The task is to find which of 9 crystals with the spinel structure has a volume per atom of 11.9 Å³, within 0.5 Å³. We calculate the volume per atom one candidate at a time with SevenNet-l3i5 in SevenNet. Below, the table shows the mean atomic mass already available for all candidates.

| candidate | mean atomic mass (u) |
|---|---|
| MgAl2O4 | 20 |
| MgV2O4 | 27 |
| GeFe2O4 | 35 |
| Zn2SnO4 | 45 |
| CdRh2O4 | 55 |
| MgAl2Se4 | 56 |
| MgTi2O4 | 26 |
| ZnIn2Se4 | 87 |
| Cr2GeO4 | 34 |

Earlier results show a trend within crystals with the spinel structure. A higher mean atomic mass mostly comes with a larger volume per atom, which points to the next candidate.

The first candidate is MgTi2O4, with a volume per atom of 11.1 Å³.

To raise the value, we pick a crystal with a higher mean atomic mass, MgV2O4 at 27 u. It gives 11.2 Å³.

Too low. The next choice is Cr2GeO4, with a higher mean atomic mass of 34 u, and it returns 12.1 Å³.

This crystal satisfies the target of 11.9 Å³ within the tolerance, and the search closes after three runs.